## Tuning the mean nearest-neighbour distance of Ba2HfTiO6 (P4/mmm) by biaxial strain in the (001) plane

The task is to find the biaxial strain in the (001) plane at which the mean nearest-neighbour distance of Ba2HfTiO6 (P4/mmm) reaches 2.204 Å, within 0.001 Å. This is determined by calculations with PBE in VASP 6.6.1. Runs are limited to -0.75, 0, +0.75 and +1.5 %.

At +1.5 %, the calculated value is 2.218 Å.

Given that the present value is too high and that stretching a crystal usually moves its atoms apart, the appropriate next setting is 0 %. It gives 2.204 Å. The deviation from the target is within the tolerance, which ends the search.